We next determine the pressure that gives BaSrSeO (P4/mmm) a minimum direct gap of 1.68 eV, within 0.01 eV, through a series of PBE calculations in Quantum ESPRESSO. Runs are available at 0, 2, 4 and 6 GPa and at no other settings.

At 0 GPa, the starting point, the result is 1.74 eV.

Because the first run was already at a limit of the range and came out too high, the remaining choices all fall on one side. 2 GPa was next in line and produced 1.71 eV.

The linear estimate based on the last two runs is about 4.0 GPa. Running at 4 GPa, the nearest setting on offer, gives 1.68 eV.

That result lies within the tolerance, and no further runs were needed. The search took three runs in total.